**Candidates from crystals that contain niobium with a target bulk modulus**

The aim is to find, among 9 crystals that contain niobium, one with a bulk modulus of 77.4 GPa, within 5.0 GPa. Candidates are calculated one by one with MACE-MPA-0 in MACE 0.3.16. Candidates and their volume per atom, from prior calculations:

```
candidate,structure,volume per atom (Å³)
TiNbO4,P-42_1m,11.5
Zr2Ti2NbN5,C2/m,11.0
TaNbAl2O8,Pnc2,10.4
NbVO4,Pmma,18.7
BaNbSbO6,P312,16.5
NbAl5Ni4,P4/mmm,12.9
LaY3Ta2Nb2O16,C2,13.1
CsLiTaNbO6,R3m,14.2
NbAs2,C2/m,18.1
```

The choice follows a trend seen in earlier results for crystals that contain niobium: where the volume per atom is larger, the bulk modulus is mostly lower.

Run 1 is LaY3Ta2Nb2O16. Its bulk modulus is 134.3 GPa. Too high. The next choice is BaNbSbO6, whose volume per atom is larger at 16.5 Å³. It yields 78.8 GPa. It matches the target of 77.4 GPa. Search complete after two runs.